### Which of the crystals of space group Pm has the wanted Young's modulus?

This search goes through 13 crystals of space group Pm, calculating one Young's modulus at a time with PET-OMat-S in UPET 0.3.1, until one comes within 7.00 GPa of 88.30 GPa. From earlier calculations, the candidates have the following values of mean nearest-neighbour distance.

| candidate | mean nearest-neighbour distance (Å) |
|---|---|
| Nb2Mo2SeS5 | 2.45 |
| Co3Mo3Si2GeSn | 2.36 |
| Ga3In3SbP5 | 2.47 |
| Ru4Si3Ge | 2.46 |
| PdIr3Si3Ge | 2.44 |
| Cd5Te3SeS | 2.72 |
| SiGeSn3 | 2.63 |
| Co3Ni5Si3Ge | 2.32 |
| AlGa5As5N | 2.31 |
| Y3Sc3FeSbP | 2.81 |
| Ti3Ni4Si | 2.44 |
| AlIn3As2P2 | 2.51 |
| Zr2Hf4C5N | 2.31 |

For crystals of space group Pm, a larger mean nearest-neighbour distance has mostly gone together with a lower Young's modulus in earlier results, and this helps us decide which candidate to try.

1. The search starts with SiGeSn3, which gives 67.22 GPa.
2. Too low. The next choice is AlIn3As2P2, with a smaller mean nearest-neighbour distance of 2.51 Å, and it yields 78.61 GPa.
3. The value lies below the target. We therefore choose a crystal with a smaller mean nearest-neighbour distance, namely Ga3In3SbP5 (2.47 Å), which gives 84.43 GPa.

Ga3In3SbP5 meets the target with 84.43 GPa, after three runs.